Our goal here: a volume per atom of 21.22 Å³ for Zn4TeSeS2 (Pmm2), within 0.04 Å³, by choosing the right biaxial strain in the (010) plane. All runs are done with PBEsol in Quantum ESPRESSO 7.5. You can pick from -3, -2, -1 and 0 %, and no other settings are possible for the runs.

We start at 0 % and get 21.98 Å³.

We know that stretching a crystal usually gives it more volume. With the current value too high, that points towards −2 %, and the run there gives 21.45 Å³.

From the last two runs, a linear estimate puts the target at roughly −2.9 %. We run at −3 %, as close as we can get, and obtain 21.20 Å³.

The result lies within the tolerance, which completes the search.